Which of 9 films that contain fluorine has an electron affinity of 1.95 eV, within 0.20 eV? We calculate the electron affinity with PBEsol in Quantum ESPRESSO 7.5, one candidate at a time.

The following table gives, for every candidate, the band gap known from earlier calculations.

```
candidate        crystal structure                              film  band gap (eV)
ZnCdF4(100)                   Cmmm                            13.9 Å          2.461
NaAsHF5(001)                     –             8 Å, H at the surface          5.570
CsBiF6(11-20)                  R-3                             8.0 Å          3.283
BaCdAsF(100)                P4/nmm                            10.9 Å          0.834
KHF2(100)                   I4/mcm                            14.0 Å          6.892
CaLiAlF6(11-20)               P312                            10.0 Å          6.343
Si3GeF(010)                      –  13 Å, H-capped, F at the surface          0.371
CsRbTiF6(11-20)               P3m1                             9.1 Å          4.431
SrGeF6(110)                  Fm-3m                            14.9 Å          4.741
```

The choice of the next candidate follows a trend seen in earlier results for films that contain fluorine: a larger band gap mostly comes with a smaller electron affinity.

1. For Si3GeF(010), our first candidate, the calculation yields 6.48 eV.
2. The value lies above the target. We therefore choose CaLiAlF6(11-20), with a larger band gap of 6.343 eV, and obtain 2.19 eV.
3. A linear estimate from the last two results places the target near a band gap of 6.677 eV. We take KHF2(100), the closest of those left at 6.892 eV, and obtain 1.41 eV.

This search does not reach its target of 1.95 eV. After three runs, the results and the guiding rule confine the band gap of the wanted crystal to values between 6.343 eV and 6.892 eV, a range that no untried candidate occupies. The value nearest to it is 2.19 eV, obtained for CaLiAlF6(11-20).